## Finding the share of Se replaced by As at which Cu2Se (Cmcm) reaches a given density of states near the Fermi level

In this exercise, the share of Se replaced by As is varied until the density of states near the Fermi level of Cu2Se (Cmcm) equals 0.100 states/eV per atom within 0.006 states/eV per atom. The values are calculated with PBE using the unnamed plane-wave code. The admissible settings for a run are 0, 6.25, 12.5 and 25 %. No other values can be treated.

Starting at 25 %, we obtain 0.190 states/eV per atom. The first run was made at the extreme setting, and the value obtained is too high. Only settings on one side remain, so 12.5 % is taken next. It gives 0.136 states/eV per atom. Drawing a straight line through the two most recent points, we expect the target at roughly 4.2 %. The closest setting we can use is 6.25 %. It gives 0.102 states/eV per atom. This value is close enough to 0.100 states/eV per atom, and the search is complete after three runs.